Let me now determine at which pressure the Fermi velocity of PtTeSe (P3m1) equals 5.240 ×10⁵ m/s to within 0.005 ×10⁵ m/s. I calculate it with PBE, running Elk. These values rest on structures that had already been relaxed, using PBE+D3(BJ) rather than the present method. Runs are possible at 0, 0.5, 1, 1.5 and 2 GPa, and at no other settings.

My first calculation is at 0 GPa. It gives 5.212 ×10⁵ m/s.

My first run used a setting at one end of the range, and the value came out too low. That leaves settings on one side only, so I try 0.5 GPa next, which gives 5.239 ×10⁵ m/s. That is within the tolerance, so I stop here.